At what strain along [100] under uniaxial stress does VNiPt (Imm2) reach a uniaxial stress of -6.63 GPa, within 0.60 GPa? To find out, I run calculations with PBE in CP2K. Runs are possible only at the following settings: -2, -1, +1 and +2 %.

At +1 % the result is 2.52 GPa. So far the result is too high. It is known that more stretching needs more tensile stress. That points to -2 % as the next setting, and it gives -6.83 GPa. This meets the target of -6.63 GPa within the tolerance, which ends the search. Between the runs, an interpolation puts the exact value of -6.63 GPa at about -1.94 %.